## Search over share of In replaced by Al for the Young's modulus of In4Sb3As (P-43m)

For In4Sb3As (P-43m), the share of In replaced by Al giving a Young's modulus of 71.65 GPa, within 1.00 GPa, was sought. The runs used PBEsol in VASP. Runs were available for 25, 50, 75 and 100 %, and only for these.

The run at 100 % came first and yielded 78.55 GPa.

Next came 50 %, which gave 66.13 GPa. It was chosen because the first run, made at an extreme setting, had given a value that was too high, leaving settings on one side only.

Taking a straight line through the previous two runs, the target lay at about 72 %. 75 % was the nearest setting available and gave 71.57 GPa.

Since this met the target within the tolerance, the search was complete after three runs.

The runs described above are listed below in the order in which they were carried out.

```
share replaced (%)  Young's modulus (GPa)
100                                 78.55
50                                  66.13
75                                  71.57
```